Which of the 10 crystals that contain rhodium reaches a linear thermal expansion coefficient at 300 K of 13.1 ×10⁻⁶/K, within 0.3 ×10⁻⁶/K? To answer this, PET-OMAD-S calculations in UPET are run for one candidate at a time.

For each candidate, the Debye temperature is already known from earlier calculations:

| candidate | structure | elastic Debye temperature (K) |
|---|---|---|
| Al3NiPtRh | P4mm | 351.14 |
| Sc2AgRh | P4/mmm | 311.24 |
| TaRh2Ir | P4/mmm | 434.99 |
| TaCo2Rh | P4/mmm | 463.78 |
| CuRh | P4/mmm | 367.72 |
| Ag3Rh | Cu3Au type | 237.97 |
| Sc3AuRh2 | P-3m1 | 261.26 |
| Nb3Rh | Pm-3n | 361.93 |
| MgRh | CsCl type | 399.50 |
| ZrRh3 | Cu3Au type | 411.85 |

Guiding the choice is a trend seen in earlier results for crystals that contain rhodium, where a higher Debye temperature mostly goes with a smaller linear thermal expansion coefficient at 300 K.

Starting with TaRh2Ir, the calculation gives 7.5 ×10⁻⁶/K.

With the result too low, Sc2AgRh is chosen for its lower Debye temperature of 311.24 K. It yields 12.8 ×10⁻⁶/K.

Thus the crystal being looked for is found after two runs.